The question is which of 11 films that contain silver reaches a surface energy of 1.12 J/m², to within 0.02 J/m². Each candidate is calculated separately with EAM, using LAMMPS. From earlier calculations, the mean nearest-neighbour distance of every candidate is already known:

| candidate | crystal structure | film | mean nearest-neighbour distance (Å) |
|---|---|---|---|
| Co3Ag(111) | Cu3Au type | 6.4 Å | 2.55 |
| Al2CuAg2(001) | Immm | 6.8 Å | 2.69 |
| Al3Cu3Ag(11-20) | R3m | 6.9 Å | 2.61 |
| NiCu2Ag(10-10) | P-3m1 | 6.9 Å | 2.53 |
| CoAg(11-20) | R-3m | 8.0 Å | 2.57 |
| AgAu(11-20) | WC type | 7.1 Å | 2.75 |
| Al2NiAg(010) | C2/m | 4.3 Å | 2.64 |
| CoCu3Ag(010) | Imm2 | 5.5 Å | 2.52 |
| Ag2Au(0001) | CdI2 type | 7.2 Å | 2.84 |
| Al3Ag(100) | C2/m | 14.3 Å | 2.82 |
| NiAg3(110) | P4/mmm | 6.0 Å | 2.66 |

Earlier results for films that contain silver show that those with a larger mean nearest-neighbour distance mostly have a lower surface energy. This rule guides the choice of the next candidate.

1. First, Al3Cu3Ag(11-20) is calculated. The result is a surface energy of 1.25 J/m².
2. To lower the result, we choose a larger mean nearest-neighbour distance. The candidate Al2CuAg2(001) (2.69 Å) gives 1.25 J/m².
3. This is too high, so the next candidate should have a larger mean nearest-neighbour distance. We take AgAu(11-20), whose mean nearest-neighbour distance is 2.75 Å. It gives 1.13 J/m².

No further crystals need to be checked, because this result is within the tolerance. This crystal is the one that was looked for.